This search looks for a crystal with a change in volume per atom of 2.30 %, within 0.10 %, among 11 gold-doped crystals that contain silicon. Each candidate is calculated separately with r2SCAN as implemented in VASP. Earlier calculations give the following values of distance to the site's neighbours for the candidates.

\begin{tabular}{lrrr}
\hline
candidate & crystal structure & defect & mean distance to neighbours (Å) \\
\hline
PdPtSi & half-Heusler & Au-doped, cell of 24 atoms & 2.5238 \\
NiCuSi & half-Heusler & Au-doped, cell of 24 atoms & 2.4308 \\
Co3IrSi4 & R3 & Au-doped, cell of 32 atoms & 2.6339 \\
MgSiN2 & R-3m & Au-doped, cell of 28 atoms & 2.2722 \\
SiS2 & I-42d & Au-doped, cell of 24 atoms & 2.3522 \\
MgSiO3 & C2/c & Au-doped, cell of 40 atoms & 2.3039 \\
NiPtIr2Si4 & Pm & Au-doped, cell of 32 atoms & 2.6431 \\
WSi2 & I4/mmm & Au-doped, cell of 27 atoms & 2.6689 \\
TiPtSi & half-Heusler & Au-doped, cell of 24 atoms & 2.5884 \\
Ag2HgSiTe2Se2 & C2 & Au-doped, cell of 32 atoms & 2.7312 \\
CoIrSi4 & P4/mmm & Au-doped, cell of 24 atoms & 2.5436 \\
\hline
\end{tabular}

Earlier results for gold-doped crystals that contain silicon show that those with a larger distance to the site's neighbours mostly have a smaller change in volume per atom. This guides the choice of candidates.

1. Au-doped NiPtIr2Si4 is calculated first. Its change in volume per atom is 0.66 %.
2. The result is too low. The next candidate therefore has a smaller distance to the site's neighbours: Au-doped NiCuSi, at 2.4308 Å, which gives 2.26 %.

The value is within the tolerance of the target, so this is the crystal that was looked for, and two runs were needed.